**Selecting from crystals of space group F-43m that contain sulfur by mean nearest-neighbour distance**

Using PBEsol in VASP, we calculate the mean nearest-neighbour distance of 11 crystals of space group F-43m that contain sulfur one after the other until one reaches 2.27 Å within 0.03 Å.

Before any calculation, we have the mean atomic mass of every candidate, as follows.

\begin{tabular}{lr}
\hline
candidate & mean atomic mass (u) \\
\hline
FeNi4CuS8 & 44 \\
In5CuS8 & 64 \\
Cu8SeSO2 & 54 \\
FeMo4S8 & 54 \\
FeCuRh4S8 & 56 \\
InBSCl4 & 43 \\
AlMo4S8 & 51 \\
NbTeS & 84 \\
CaSO4 & 23 \\
InBSBr4 & 68 \\
InBSF4 & 33 \\
\hline
\end{tabular}

Among crystals of space group F-43m that contain sulfur, a higher mean atomic mass mostly goes with a larger mean nearest-neighbour distance, as earlier results show. The search uses this relation to choose its candidates.

1. For CaSO4, our first candidate, the calculation yields 1.60 Å.
2. We are below the target and move to FeCuRh4S8, whose mean atomic mass of 56 u is higher. This gives 2.27 Å.

FeCuRh4S8 meets the target with 2.27 Å, after two runs.